## Hunting through crystals of space group I4/mmm for a target phonon-limited resistivity at 300 K

Which of 13 crystals of space group I4/mmm has a phonon-limited resistivity at 300 K of 21.2 μΩ cm, within 1.0 μΩ cm? I calculated the phonon-limited resistivity at 300 K with r2SCAN in the unnamed code, one candidate at a time. Here is the Drude plasma energy of each candidate, as found in earlier calculations.

| candidate | Drude plasma energy (eV) |
|---|---|
| V2Al | 4.13 |
| TaW2 | 6.59 |
| NbW2 | 6.92 |
| Pt2Sn | 7.62 |
| PdPt3 | 6.83 |
| Nb2Mo3 | 7.16 |
| BaRh2As2 | 4.10 |
| LaCo2Ge2 | 3.83 |
| HfH2 | 4.08 |
| Hf2TiC3 | 3.34 |
| VW2 | 6.94 |
| ScAu2 | 4.59 |
| Cu3Ag | 9.06 |

For crystals of space group I4/mmm, earlier results show a clear tendency: a higher Drude plasma energy mostly comes with a lower phonon-limited resistivity at 300 K. I let this guide the choice. First up is HfH2, with a phonon-limited resistivity at 300 K of 13.1 μΩ cm. The result is below the target, so I picked Hf2TiC3, whose Drude plasma energy is lower at 3.34 eV. It gives 21.2 μΩ cm. With this, the search is over: this crystal is the one I was after.